For TiSn3Se2S6 (C2), the density depends on pressure. Which value gives 4.491 g/cm³, within 0.007 g/cm³? r2SCAN calculations in VASP 6.6.1 decide. The choice of settings is fixed. Calculations can be done at 0, 0.5, 1 and 1.5 GPa, and at no other values.

First try: 1.5 GPa. This gives 4.538 g/cm³. We know that pressure raises the density. The current value is too high. This points to 0.5 GPa as the next setting. The result is 4.442 g/cm³. Draw a straight line through the last two results. It hits the target at about 1.01 GPa. We run the nearest setting, 1 GPa, and get 4.491 g/cm³. The result matches 4.491 g/cm³ within the tolerance. We stop here.

Below, the same runs are shown as a table, from first to last.

```
pressure (GPa)	density (g/cm³)
1.5	4.538
0.5	4.442
1	4.491
```